At which biaxial strain in the (111) plane does the maximum zone-centre phonon frequency without LO shift of KTaO3 (cubic perovskite) reach 467.08 cm⁻¹, within 1.00 cm⁻¹? Calculations with MACE-MPA-0 in MACE answer this. Calculations are available only at 0, +0.8, +1.6 and +2.4 %.

At 0 %, the first run gives 486.97 cm⁻¹. At the first setting, which lies at one end of those available, the value is too high. It follows that the next candidate is +1.6 %. This run gives 472.53 cm⁻¹.

A straight line through the last two runs reaches the target at about +2.20 %. The nearest available setting, +2.4 %, gives 466.41 cm⁻¹. This is within the tolerance, so the search ends after three runs.

All runs described above are collected here in order.

| strain (%) | max. phonon at Γ, no LO shift (cm⁻¹) |
|---|---|
| 0 | 486.97 |
| 1.6 | 472.53 |
| 2.4 | 466.41 |